Search among crystals of space group P3m1 for a target minimum optical phonon frequency

This search determines which of 10 crystals of space group P3m1 reaches a minimum optical phonon frequency of 103.35 cm⁻¹ within 3.00 cm⁻¹. The minimum optical phonon frequency is obtained with PET-MAD-S 1.6 in UPET, for one candidate per run. Table: volume per atom of each candidate, taken from earlier calculations.

\begin{tabular}{lr}
\hline
candidate & volume per atom (Å³) \\
\hline
HfCuN2 & 11.5 \\
Y3ScIn4B4N12 & 12.5 \\
TaMo2CN2 & 10.5 \\
InAgAu3 & 20.6 \\
Na4PI2N & 25.8 \\
Ga2InAsP2 & 22.9 \\
MgCdS2 & 24.0 \\
CsTiTlBr6 & 33.6 \\
GeSn2Pb & 33.7 \\
Si2GeSnC2 & 15.4 \\
\hline
\end{tabular}

Selection rule, valid for crystals of space group P3m1: a larger volume per atom mostly indicates a lower minimum optical phonon frequency, according to earlier results.

The first candidate is Ga2InAsP2. Its minimum optical phonon frequency is 49.95 cm⁻¹. The value is too low. TaMo2CN2, with its smaller volume per atom of 10.5 Å³, is calculated next and yields 126.69 cm⁻¹. Linear estimate: target at volume per atom ≈ 14.3 Å³. Nearest remaining candidate: Si2GeSnC2, volume per atom 15.4 Å³. Result: 103.18 cm⁻¹. This crystal is the one sought, and the search ends.